We look among 13 gallium-doped crystals for one with a substitution energy of −0.687 eV, within 0.090 eV. The substitution energy is calculated with PBEsol in Quantum ESPRESSO, one candidate after another. Earlier calculations provide the distance to the site's neighbours of every candidate. These values are collected in the following table.

\begin{tabular}{lrrr}
\hline
candidate & crystal structure & defect & mean distance to neighbours (Å) \\
\hline
MoSiC2 & P3m1 & Ga-doped, cell of 32 atoms & 2.020 \\
Ti3Al & P6\_3/mmc & Ga-doped, cell of 24 atoms & 2.818 \\
InCuSe2 & I-42d & Ga-doped, cell of 32 atoms & 2.461 \\
CaSiSnO5 & C2/c & Ga-doped, cell of 32 atoms & 1.837 \\
CdHgS2 & R3m & Ga-doped, cell of 28 atoms & 2.322 \\
SiGeSn2O8 & Cmmm & Ga-doped, cell of 48 atoms & 1.999 \\
SiGeO4 & P-42\_1m & Ga-doped, cell of 24 atoms & 1.938 \\
ScAl2InS6 & R3 & Ga-doped, cell of 40 atoms & 2.477 \\
WSiC2 & P6\_3mc & Ga-doped, cell of 32 atoms & 2.044 \\
ZnSnO3 & R-3 & Ga-doped, cell of 40 atoms & 2.059 \\
Zn3Cd3TeS5 & P3m1 & Ga-doped, cell of 36 atoms & 2.431 \\
Si4SnC5 & P3m1 & Ga-doped, cell of 30 atoms & 2.042 \\
YZn & CsCl type & Ga-doped, cell of 32 atoms & 3.048 \\
\hline
\end{tabular}

We know from earlier results that, within gallium-doped crystals, a larger distance to the site's neighbours usually comes with a lower substitution energy, and we let this guide the choice.

Starting with Ga-doped ScAl2InS6, we obtain a substitution energy of 1.323 eV.

We are above the target, so a crystal with a larger distance to the site's neighbours comes next. For Ga-doped YZn, with 3.048 Å, the value is −0.666 eV.

The result agrees with the target within the tolerance, so the search ends with this crystal.